Which of these 11 crystals of space group Cm has a formation energy of −0.3783 eV/atom, give or take 0.0500 eV/atom? We work through them one by one with PBEsol runs in SIESTA 5.4.2. Each candidate's mean nearest-neighbour distance is known from previous calculations and listed below.

| candidate | mean nearest-neighbour distance (Å) |
|---|---|
| NbVW2 | 2.680 |
| Na4SiGeO6 | 1.890 |
| HgSnPb2 | 3.156 |
| Ti3Ta2CN4 | 2.149 |
| AlInP2 | 2.415 |
| Cd8Te3Se5 | 2.686 |
| Mn2CuBiSe4 | 2.481 |
| LuTa2AlSe8 | 2.450 |
| Ga6As5P | 2.428 |
| TaNb2Al7Co2 | 2.634 |
| AlGaIn4Sb6 | 2.755 |

Among crystals of space group Cm, a larger mean nearest-neighbour distance mostly goes with a higher formation energy in earlier results. We use that to guide the choice.

First candidate: Na4SiGeO6, with a formation energy of −2.1707 eV/atom. That falls short. Trying a larger mean nearest-neighbour distance with AlGaIn4Sb6 (2.755 Å) gives −0.0829 eV/atom. Going by a linear estimate, the target sits at a mean nearest-neighbour distance of about 2.633 Å. We ran TaNb2Al7Co2 (2.634 Å), the closest left, and got −0.2375 eV/atom. From a straight line through the last two results, we'd want a mean nearest-neighbour distance near 2.524 Å. Mn2CuBiSe4 comes nearest (2.481 Å) and gives −0.1893 eV/atom. That went the wrong way for Mn2CuBiSe4. Mean nearest-neighbour distance clearly isn't the whole story, but the search goes on. Since the value exceeds the target, the next candidate is AlInP2, whose mean nearest-neighbour distance is smaller at 2.415 Å. Its result is −0.3755 eV/atom. That matches −0.3783 eV/atom within the tolerance, so this is our crystal.